A target band gap among crystals that contain cadmium

The aim is to find, among 10 crystals that contain cadmium, one with a band gap of 0.4 eV to within 0.1 eV. Each candidate was calculated in turn with PBE in FLEUR MaX-R8.1. All structures were relaxed with PBEsol before these calculations.

The candidates with their known mean atomic mass:

```
candidate      structure  mean atomic mass (u)
Cd3HgTe3S             Pm                119.08
TiZnCdSnO6            R3                 44.04
ScCd           CsCl type                 78.68
Cd2HgTe3           I-4m2                134.70
Mg2Zn3Cd3O8         P3m1                 44.37
Mg2Zn3CdO6            R3                 37.76
Mg3Cd2O5          I4/mmm                 37.77
Zr2AlIn2CdNi4       Amm2                 78.63
MgCd5              P-62m                 97.73
Na2CdSn         P6_3/mmc                 69.27
```

For crystals that contain cadmium, earlier results show that a higher mean atomic mass mostly goes with a smaller band gap. The choice of candidate follows this.

The search starts with ScCd, giving 0.0 eV. Too low. A lower mean atomic mass should help, so Na2CdSn (69.27 u) comes next, giving 0.0 eV. The value is too low, so the next candidate, TiZnCdSnO6, has a lower mean atomic mass (44.04 u). It yields 2.4 eV. The value is too high, so the next candidate, Mg2Zn3Cd3O8, has a higher mean atomic mass (44.37 u). It yields 0.4 eV. So this is the one, and the search is complete after four runs.